Finding the strain along [100] under uniaxial stress that gives SiO2 (rutile) a target maximum zone-centre phonon frequency without LO shift

We looked for the strain along [100] under uniaxial stress that brings the maximum zone-centre phonon frequency without LO shift of SiO2 (rutile) to 925.8 cm⁻¹ (tolerance 1.0 cm⁻¹), calculating with PET-MAD-S 1.6 in UPET. Only -1.6, -0.8, 0, +0.8 and +1.6 % can be used as settings for the runs.

We started at 0 %, which gives 931.8 cm⁻¹. That is too high, and one run does not show which way to go, so we tried −0.8 % next, which gives 936.2 cm⁻¹. Linearly, the target should lie near +1.09 %. The closest setting available is +0.8 %, and it gives 925.8 cm⁻¹. That meets the tolerance, and the search finishes after three runs.